**Finding the biaxial strain in the (0001) plane that gives GeC5 (P3m1) a target band gap**

For GeC5 (P3m1), the biaxial strain in the (0001) plane is sought at which the band gap comes to 1.396 eV (within 0.040 eV). Calculations with G0W0@PBE in VASP 6.6.1 were used for this. Prior to these calculations, the geometries were relaxed using another method, PBEsol. The available settings are limited to -1.2, 0, +1.2 and +2.4 %.

Starting at 0 %, the result is 1.713 eV. As the result is too high and the direction is not yet clear from one point, +2.4 % was tried as well. This gives 2.181 eV. A straight line through the last two runs reaches the target at about -1.6 %. The nearest available setting is -1.2 %, which gives 1.370 eV. That lies within the tolerance, and no further runs were needed.